Which of 12 crystals of space group P-4m2 that contain nitrogen has a band gap of 1.85 eV, within 0.10 eV? We calculate the band gap with HSE06 in VASP, one candidate at a time. The crystal structures used here come from an earlier relaxation with r2SCAN. The table below gives the known mean atomic mass of each candidate.

| candidate | mean atomic mass (u) |
|---|---|
| InAlN2 | 42.5 |
| Al2Ga3InN6 | 38.5 |
| Ga3BP2N2 | 38.7 |
| AlInSbN | 69.4 |
| Ga2AsN | 57.1 |
| B2AsN | 27.6 |
| RbTiCuN2 | 45.0 |
| Al3BP2N2 | 22.7 |
| ScGa5N6 | 39.8 |
| YAl2Ga3N6 | 36.3 |
| ScAl2Ga3N6 | 32.7 |
| In3AgSe2N2 | 79.8 |

The choice of the next candidate follows a trend seen in earlier results for crystals of space group P-4m2 that contain nitrogen: a higher mean atomic mass mostly comes with a smaller band gap. We take YAl2Ga3N6 first and obtain a band gap of 2.82 eV. Since the result exceeds the target, the next candidate has a higher mean atomic mass. We take RbTiCuN2 (45.0 u) and find 1.81 eV. This is the crystal the search looks for, and the search ends after two runs.